The aim here is to find the pressure at which the density of Zr4AlN3 (P6_3/mmc) equals 6.55 g/cm³ to within 0.02 g/cm³. The calculations use PBEsol as implemented in VASP. Calculations are available only at 0, 2.5, 5, 7.5 and 10 GPa.

Beginning at 7.5 GPa, the calculation returns 6.70 g/cm³. It is known that pressure raises the density. Given a result that is too high, the search continued with 2.5 GPa, which gave 6.55 g/cm³. This satisfies the tolerance around the target 6.55 g/cm³, and the search concludes after two runs.